Mean nearest-neighbour distance of CsLaS2 (R-3m) as a function of biaxial strain in the (0001) plane

The biaxial strain in the (0001) plane at which the mean nearest-neighbour distance of CsLaS2 (R-3m) reaches 3.0730 Å, within 0.0020 Å, is sought by calculations with PBEsol in Quantum ESPRESSO. Only the settings 0, +1, +2 and +3 % are available for runs.

The search is started at +2 %, where 3.0625 Å is obtained. The value obtained so far is too low. Since stretching a crystal usually moves its atoms apart, +3 % was run next, and 3.0738 Å was obtained. The result is close enough to 3.0730 Å, so the search is ended. In total, two runs were made.